Among crystals that contain lead, one crystal with the wanted maximum zone-centre phonon frequency without LO shift

This search covers 11 crystals that contain lead. The target is a maximum zone-centre phonon frequency without LO shift of 732.7 cm⁻¹, within 20.0 cm⁻¹, calculated with MACE-MPA-0 in MACE 0.3.16 for one candidate at a time.

The table below lists the mean nearest-neighbour distance for each candidate, taken from earlier calculations.

```
candidate             mean nearest-neighbour distance (Å)
ZnPb2Se2S (Cm)                                      2.570
Pb3SeO2 (I4/mmm)                                    2.542
ZrSnPb2O6 (Cm)                                      2.122
Hg2Pb3S5 (C2/m)                                     2.787
HfTiPb2O6 (Fm-3m)                                   2.170
Ta2PbO6 (R3)                                        2.044
CaHf2PbO6 (P4mm)                                    2.132
LaHfAlPbO6 (F-43m)                                  2.112
Si2Ge3Pb (Cm)                                       2.464
Cs4GePb3Br12 (Im-3m)                                3.174
Sc2CdPbO6 (P-6m2)                                   2.122
```

Among crystals that contain lead, a larger mean nearest-neighbour distance has in earlier results mostly gone with a lower maximum zone-centre phonon frequency without LO shift. The search makes use of this.

The first candidate is Pb3SeO2, whose maximum zone-centre phonon frequency without LO shift comes out as 263.5 cm⁻¹. The result falls short of the target, so the search turns to a smaller mean nearest-neighbour distance. With Ta2PbO6, whose mean nearest-neighbour distance is 2.044 Å, the value is 879.3 cm⁻¹. A linear estimate places the target at a mean nearest-neighbour distance of about 2.163 Å. Among the remaining candidates, HfTiPb2O6 is nearest with 2.170 Å, and its result is 786.9 cm⁻¹. The result exceeds the target, so the search turns to a larger mean nearest-neighbour distance. With Si2Ge3Pb, whose mean nearest-neighbour distance is 2.464 Å, the value is 311.9 cm⁻¹. The search ends here without a match. On the results so far and the rule guiding the search, the sought crystal should have a mean nearest-neighbour distance between 2.170 Å and 2.464 Å, but none of the untried candidates falls in that range. The nearest result was that of HfTiPb2O6, at 786.9 cm⁻¹.